This search covered 14 crystals of four elements and sought a band gap of 3.01 eV, within 0.20 eV. Each candidate was calculated individually with HSE03 using VASP. All calculations used structures previously relaxed with PBE. The mean atomic mass, already known for every candidate, is listed in the following table.

```
candidate   structure  mean atomic mass (u)
AlIn3Sb2P2       Amm2                 84.61
Ca2ScRuO6         R-3                 32.22
Zn3Sn2PbP6      P-4m2                 68.88
Ga10SbAsP8         Pm                 57.09
SiGeN2O            Cc                 28.95
KCuWN2          P-4m2                 62.90
SrMoGeO6         P312                 39.13
CdHgTeSe          R3m                129.89
Al2GaBN4           Pm                 23.82
KLiTa2O6           R3                 50.39
Y2HfGeO7           Cm                 49.18
LaYCr2O6           R3                 42.78
KLi2AuO2         I4mm                 46.99
HfSi2SnO8       I-4m2                 40.11
```

Among crystals of four elements, a higher mean atomic mass had mostly gone with a smaller band gap in earlier results, and this was used to select the next candidate. The calculation for Zn3Sn2PbP6, the first candidate, yielded 0.68 eV. As the result was too low, SrMoGeO6 followed, with a lower mean atomic mass of 39.13 u. It gave 2.94 eV. This crystal was accordingly the one sought, and no further candidates were examined after two runs.